Calculations with r2SCAN+D3(BJ), run in VASP, are used here to find the volume per atom that brings the pressure of PbS (CsCl type) to 2.9 GPa within 1.0 GPa. Here the choice is restricted: a run can be set up at 18.822, 19.763, 20.704, 22.586, 23.433 and 23.527 Å³, but nowhere else.

Starting at 19.763 Å³, the calculation gives 16.2 GPa. The result so far is too high, and physics points the way: a smaller volume means a higher pressure. Moving accordingly to 20.704 Å³ gives 10.8 GPa. A straight line through the last two runs reaches the target at about 22.081 Å³. The nearest available setting is 22.586 Å³, which gives 3.0 GPa. That meets the target within the tolerance, so no further runs are needed.